Band gap of MgZn2O3 (P3m1) as a function of thickness of a film with (11-20) faces

The question is this. At what thickness of a film with (11-20) faces does the band gap of MgZn2O3 (P3m1) reach 1.66 eV, within 0.02 eV? We answer it with PBE+D3(BJ) calculations in VASP. The geometries come from an earlier relaxation with PBE. Calculations can be run at 4.9, 6.5, 8.2 and 9.8 Å, and at no other setting.

The first run is at 9.8 Å. It gives 1.58 eV. The first setting was the outermost one available. Its value was too low. So the remaining choices all lie on one side. We try 6.5 Å next and obtain 1.81 eV. The target is now bracketed by 6.5 Å and 9.8 Å. In between lies 8.2 Å. There the value is 1.65 eV. This is within the tolerance, so the search ends.